At which biaxial strain in the (110) plane does the volume per atom of AlFe (CsCl type) reach 11.84 Å³, within 0.04 Å³? Calculations with MACE-MPA-0 in MACE should answer this. Only a fixed set of settings can be run here: -2, -1, 0, +1 and +2 %.

The first run, at 0 %, gives 11.67 Å³. So far the result is too low. We know that stretching a crystal usually gives it more volume. That points to +2 %, which gives 12.04 Å³.

Going by a straight line through the last two results, the target should be near +0.9 %. At +1 %, the nearest setting, we get 11.85 Å³. Close enough to the target of 11.84 Å³. The search ends after three runs.